### Screening crystals of four elements for a set minimum direct gap

Here we ask which of 11 crystals of four elements comes within 0.04 eV of a minimum direct gap of 1.10 eV. Calculations with PBE+D3(BJ) in the unnamed plane-wave code are run for one candidate after another. The table below gives the volume per atom for each candidate, taken from earlier calculations.

```
candidate     structure  volume per atom (Å³)
ZrPbBr2O2          P4mm                 20.47
ScInCS             P3m1                 20.45
Sc2Bi2Te3Se3         Cm                 28.53
In4TeSe2S            Cm                 30.08
Ga4Te2SeS          P3m1                 26.45
ZnCdTeSe           Pmm2                 25.51
ZrSn2SeS5          P3m1                 22.81
TiSn2SeS5          P3m1                 21.69
HfSn2SeS5          P3m1                 22.81
Ti2Cd2P3Cl3        C2/m                 20.36
ZrPtSe2S2          P2/m                 21.30
```

For crystals of four elements, earlier results point to an opposite trend: a larger volume per atom mostly means a smaller minimum direct gap. That trend guides our choice.

We begin with In4TeSe2S, which gives 0.25 eV. We are too low, which points to a crystal with a smaller volume per atom. With 25.51 Å³, ZnCdTeSe fits, and it gives 0.47 eV. Too low. The next candidate should have a smaller volume per atom, so we pick TiSn2SeS5, with 21.69 Å³, and get 0.22 eV. The result for TiSn2SeS5 moved away from the target, against the rule of thumb, so volume per atom is not all that matters. The search goes on. We are too low, which points to a crystal with a smaller volume per atom. With 20.45 Å³, ScInCS fits, and it gives 1.12 eV. This is the crystal we were looking for.